Among 15 crystals of space group P-4m2, the workflow seeks one with a bulk modulus within 3 GPa of 41 GPa, calculating the bulk modulus with PBEsol in SIESTA 5.4.2 for one candidate at a time.

Earlier calculations give the mean nearest-neighbour distance of each candidate:

```
candidate    mean nearest-neighbour distance (Å)
AgInTe2                                     2.78
In2AsN                                      2.34
Si3Sn                                       2.44
YGaN2                                       2.08
Al3CuP2Se2                                  2.39
Al3CuAs2Te2                                 2.51
Ge3C                                        2.18
AlInBi2                                     2.81
ScInN2                                      2.11
Zn2SeS                                      2.38
Li2Zn2SbP                                   2.55
Mg2SeS                                      2.51
MgZnO2                                      1.98
Al3CuAs2Se2                                 2.44
GaInAs2                                     2.53
```

In earlier results on crystals of space group P-4m2, mean nearest-neighbour distances and bulk moduli mostly move in opposite directions, a larger mean nearest-neighbour distance going with a lower bulk modulus. The search relies on this. The first candidate is In2AsN, with a bulk modulus of 81 GPa. To lower the result, Li2Zn2SbP is tried, with a larger mean nearest-neighbour distance of 2.55 Å. It gives 64 GPa. This is too high, so the next candidate has a larger mean nearest-neighbour distance: AgInTe2, with 2.78 Å. It gives 48 GPa. Too high. A candidate with a larger mean nearest-neighbour distance is next, AlInBi2 (2.81 Å), which gives 40 GPa. This crystal is the match, found after four runs.